# Target volume per atom for Fe (bcc): a scan over pressure

This search looks for the pressure that brings the volume per atom of Fe (bcc) to 11.225 Å³. A deviation of up to 0.030 Å³ is accepted. All runs use PET-OMat-S in UPET. Calculations could be carried out at 0, 2, 4, 6 and 8 GPa and at no other settings.

The starting point is 0 GPa. It gives 11.386 Å³. The result so far is too high. It is known that pressure lowers the volume per atom. The next run therefore uses 4 GPa. It gives 11.017 Å³.

A straight line through the last two runs reaches the target at about 1.7 GPa. The nearest available setting is 2 GPa. It gives 11.204 Å³. The result falls within the tolerance. In total, the search took three runs.